**Crystals that contain vanadium: selection by maximum zone-centre phonon frequency without LO shift**

Candidates are drawn from 9 crystals that contain vanadium, and for each in turn the maximum zone-centre phonon frequency without LO shift is calculated with PET-OMat-S in UPET 0.3.1. The aim is a value of 664.08 cm⁻¹, within 20.00 cm⁻¹. The table below lists the mean nearest-neighbour distance for each candidate, taken from earlier calculations.

```
candidate,structure,mean nearest-neighbour distance (Å)
VIrSi,P-62m,2.45
VAu7,Fm-3m,2.93
VCo2Ir2Ge,P-6m2,2.46
VCrAs2,P-3m1,2.51
VAl4HgSe8,F-43m,2.56
VSi4SnC4,P3m1,1.96
V4GeSn3,P2/m,2.59
V3In2N,P4_132,2.31
HfV2CN2,I4/mmm,2.05
```

Earlier results for crystals that contain vanadium show that those with a larger mean nearest-neighbour distance mostly have a lower maximum zone-centre phonon frequency without LO shift. This guides the choice of candidate. The first calculation, for V4GeSn3, yields 332.68 cm⁻¹. The result falls short of the target. The next candidate is therefore V3In2N, whose mean nearest-neighbour distance is smaller at 2.31 Å, and it yields 440.57 cm⁻¹. With the result below the target, HfV2CN2 follows, having a mean nearest-neighbour distance of 2.05 Å, which is smaller. Its result is 653.74 cm⁻¹. The result falls within the tolerance of the target, so this is the crystal being sought.